# Finding a target band gap among crystals of four elements

Sought here is a crystal among 8 crystals of four elements with a band gap of 4.379 eV, within 0.200 eV. Values come from r2SCAN in GPAW, one candidate at a time.

Known values of mean atomic mass for the candidates are as follows.

| candidate | mean atomic mass (u) |
|---|---|
| Ba2TiTaO6 (Fm-3m) | 59.95 |
| Y4AsClO4 (P2/m) | 53.00 |
| CuAg2AsSe4 (I-4) | 83.76 |
| Sr2MgGe2O7 (P-42_1m) | 38.07 |
| WMoAsP3 (Cm) | 74.61 |
| Sr2NbInO6 (Fm-3m) | 47.90 |
| Ti3WSi5Ge3 (P2) | 57.15 |
| Zn2PHSe5 (P-1) | 61.96 |

Earlier results for crystals of four elements show that those with a higher mean atomic mass mostly have a smaller band gap. This guides the choice. A first calculation, for Ti3WSi5Ge3, returns 0.000 eV. With the value too low, Sr2MgGe2O7 is tried next for its lower mean atomic mass of 38.07 u. Result: 4.378 eV. This crystal is the one sought, matching 4.379 eV. The search ends after two runs.